Which of 15 crystals that contain indium has a band gap of 3.232 eV, within 0.100 eV, is determined by calculating the band gap of one candidate at a time with HSE06 in VASP 6.6.1. Structural relaxation preceded the calculations and was carried out with LDA. The candidates and their known mean atomic mass are listed below.

| candidate | structure | mean atomic mass (u) |
|---|---|---|
| Al2InSb2As | I-4m2 | 81.2 |
| YSc2InO6 | R3 | 39.0 |
| Al3InSb4 | P-4m2 | 85.4 |
| In2SbP | P-4m2 | 95.6 |
| Al2Ga2InP5 | Imm2 | 46.3 |
| InAlSb2 | F-43m | 96.3 |
| AlIn3N4 | Cm | 53.4 |
| ScInCu2O4 | C2/m | 43.9 |
| AlGa2InAs4 | Cm | 72.6 |
| GaInS3 | R3c | 56.1 |
| Al3In3SbP5 | Cm | 58.5 |
| In2Ge2O7 | C2/m | 44.3 |
| Ga2InSb2As | I-4m2 | 95.5 |
| In2CS | R3m | 68.4 |
| GaIn3P4 | P-43m | 67.3 |

Earlier results for crystals that contain indium show that those with a higher mean atomic mass mostly have a smaller band gap. This guides the choice of candidates. The first candidate is In2CS, with a calculated band gap of 0.542 eV. The result is too low. The next candidate therefore has a lower mean atomic mass: YSc2InO6, at 39.0 u, which gives 5.472 eV. A linear estimate from the last two results puts the target near a mean atomic mass of 52.4 u. The nearest remaining candidate is AlIn3N4 (53.4 u), which yields 1.554 eV. Joining the two latest results by a straight line gives a mean atomic mass of roughly 47.2 u for the target. Among those left, Al2Ga2InP5, with 46.3 u, lies nearest. Its result is 2.191 eV. Since the value falls short of the target, the search moves to a lower mean atomic mass and takes ScInCu2O4 (43.9 u). Its result is 2.635 eV. The mean atomic mass of the wanted crystal is expected to lie between 39.0 u and 43.9 u, according to the results to date and the rule that guided the search. No untried candidate falls within these bounds, so the search ends here. The closest value, 2.635 eV, was obtained for ScInCu2O4.